# Locating a target elastic constant C12 within crystals of three elements

From a set of 9 crystals of three elements, a crystal with an elastic constant C12 of 109.7 GPa, within 5.0 GPa, is to be found by successive PBE calculations with VASP.

The following table lists the candidates together with their mean nearest-neighbour distance, taken from earlier calculations.

```
candidate	mean nearest-neighbour distance (Å)
Ti3GaN4 (Pm-3m)	2.1374
Pd2TeSe (P-6m2)	2.7411
MgZnSe2 (P4/mmm)	2.7199
Al2PN (R-3m)	2.2347
HfSO (P2_13)	2.2437
PtIrMo6 (Pm-3)	2.5647
WMo3N4 (P-6m2)	2.1614
Pb2TeSe (R-3m)	3.1562
GaW4S8 (F-43m)	2.3461
```

Candidates are selected on the basis that, for crystals of three elements, earlier results mostly link a larger mean nearest-neighbour distance with a lower elastic constant C12.

PtIrMo6 is calculated first and gives 164.2 GPa. Since this result is too high, a crystal with a larger mean nearest-neighbour distance is selected next: Pd2TeSe, with 2.7411 Å, which gives 106.8 GPa. This result is within the tolerance, so this crystal was identified as the one sought.